The question here is at which biaxial strain in its plane the electron affinity of PtSnTe4 (single layer) reaches 4.90 eV, within 0.01 eV. Calculations with HSE03 in VASP are used to answer it. Before these calculations, all structures were relaxed with PBEsol. Calculations are available only at the following settings: 0, +1.2, +2.4 and +3.6 %.

We begin at +2.4 % and obtain 4.93 eV. Being above the target, this result calls for a second run to find the trend. At +3.6 % we obtain 4.98 eV.

A linear estimate from the last two points puts the target near +1.7 %, so we run at +1.2 %, the closest setting, and obtain 4.90 eV. Since this agrees with 4.90 eV within the tolerance, the search is complete after three runs.